Finding a crystal with a chosen band gap among crystals of space group Fd-3m that contain oxygen

The task is to pick from 12 crystals of space group Fd-3m that contain oxygen the one whose band gap comes within 0.20 eV of 5.45 eV. Calculations with LAK in VASP are run for one candidate at a time.

Earlier calculations give the volume per atom of each candidate, as listed in the table below.

```
candidate  volume per atom (Å³)
TiO2                       24.8
NaTaO3                     14.3
LiTaO3                     14.0
Ti2Bi2O7                   12.9
Ru2Bi2O7                   12.8
Rh2Bi2O7                   12.8
RbAlO2                     16.2
KTaO3                      15.1
Sn2Bi2O7                   13.9
SiO2                       16.8
GeO2                       20.9
CsAlO2                     17.0
```

The search is guided by a trend seen in earlier results for crystals of space group Fd-3m that contain oxygen. In these, the ones with a larger volume per atom mostly have a larger band gap as well.

1. The first candidate is RbAlO2, and its band gap comes out as 4.27 eV.
2. We are below the target and therefore move to a larger volume per atom. For CsAlO2, at 17.0 Å³, we find 5.44 eV.

We have therefore found the crystal we were looking for, after two runs in total.